PBEsol calculations with SIESTA locate the pressure giving V3Ag (Cu3Au type) a lattice parameter a of 3.7988 Å (tolerance 0.0020 Å). The accessible settings are restricted to 0, 2.5, 5 and 7.5 GPa.

A first calculation at 0 GPa yields 3.8300 Å. The value is too high. Since pressure usually shortens the lattice parameters, the next setting is 5 GPa, which gives 3.7984 Å. This meets the target of 3.7988 Å within tolerance, ending the search after two runs. An exact 3.7988 Å would follow at about 4.94 GPa, interpolated between runs.